The target is a lattice parameter a of 5.669 Å for La2Sn (P6_3/mmc), within 0.020 Å, and the variable to adjust is the share of La replaced by Ca. Each run was a calculation with r2SCAN in the unnamed plane-wave code. Because the available runs cover just 0, 25, 50, 75 and 100 %, the question can only be answered to the resolution of these settings.

The first run, at 75 %, gives 5.412 Å. This is too low, and one run does not show which way to go, so a second run was made at 50 %. It gives 5.487 Å. Since the last step did not go far enough, the next run was at 25 %, further on. The result is 5.608 Å. The last step went the right way but not far enough, so the next run was further on, at 0 %. It gives 5.680 Å. As this falls within the tolerance, no further runs were needed.